The in-plane stress of WMoSeS3 (P3m1) depends on the biaxial strain in the (0001) plane. We look for the biaxial strain in the (0001) plane that gives 4.3 GPa, within 0.4 GPa. For this we run PBE+D3(BJ) calculations in VASP 6.6.1. The calculations can be done only at -1.6, -0.8, +0.8 and +1.6 %.

At -1.6 %, the first run gives -4.7 GPa. The result so far is too low. We know that more stretching needs more tensile stress. So the next run uses +0.8 %. It gives 2.2 GPa. The last two runs give a linear estimate of about +1.53 %. The nearest available setting is +1.6 %. There we get 4.2 GPa. The result agrees with 4.3 GPa within the tolerance. The search ends after three runs.

The following table summarizes each run from the steps above. Rows appear in the order of the calculations.

| strain (%) | in-plane stress (GPa) |
|---|---|
| -1.6 | -4.7 |
| 0.8 | 2.2 |
| 1.6 | 4.2 |